Finding the biaxial strain in the (0001) plane at which Ge (P6_3/mmc) reaches a given density

The task is to determine at which biaxial strain in the (0001) plane the density of Ge (P6_3/mmc) comes to 5.35 g/cm³ within 0.01 g/cm³. Each run is a PBEsol calculation in Quantum ESPRESSO. Only the settings -0.75, 0, +0.75 and +1.5 % are open to calculation, so the search proceeds over this list alone.

Our first run is made at 0 %, and it gives 5.29 g/cm³. So far the value is too low. Since stretching a crystal usually lowers its density, the next setting should lie on the side that corrects this, and we therefore try -0.75 %, which gives 5.35 g/cm³. The result is within the tolerance of the target, so we stop here, having made two runs.